At what strain along [010] under uniaxial stress does GaInAsP (Pmm2) reach a minimum direct gap of 0.44 eV, within 0.01 eV? To find out, I run calculations with r2SCAN in GPAW. These calculations start from structures relaxed earlier with PBE. For reference, the settings that can be run are -1.2, 0, +1.2 and +2.4 %. Values in between cannot be computed directly.

I start at 0 %, which gives 0.52 eV.
The value is too high, but one point does not show the direction. I try -1.2 % next, which gives 0.58 eV.
A linear estimate from the last two points puts the target near +1.6 %. I run at +1.2 %, the closest setting, and get 0.45 eV.
With this result inside the tolerance, the search is complete after three runs.